The aim of this search is a band gap of 0.41 eV within 0.05 eV among 8 crystals of space group P3m1. The band gap of each candidate was calculated individually with PBE in FLEUR. The crystal structures had been relaxed with LDA before these calculations. I used the already known mean atomic masses of the candidates, collected in the following table.

```
candidate  mean atomic mass (u)
MgHgSe2                    95.7
LuYO3                      62.4
Al2GaP3                    36.1
Al2InAs3                   65.6
Al2InN3                    35.1
Al2InSb3                   89.0
Ti2TaCu3                   77.9
Al2InP3                    43.6
```

To choose among the candidates, I relied on earlier results for crystals of space group P3m1: in these, the band gap is mostly smaller where the mean atomic mass is higher.

For the first candidate, LuYO3, the calculation gives 4.31 eV. To bring the result down, I turned to Al2InSb3, which has a higher mean atomic mass of 89.0 u. Its result is 0.85 eV. The last two results, joined by a straight line, point to a mean atomic mass of about 92.4 u. Among those left, MgHgSe2 is closest, at 95.7 u. It yields 0.39 eV. That is within the tolerance of the target, and I stopped the search at this crystal.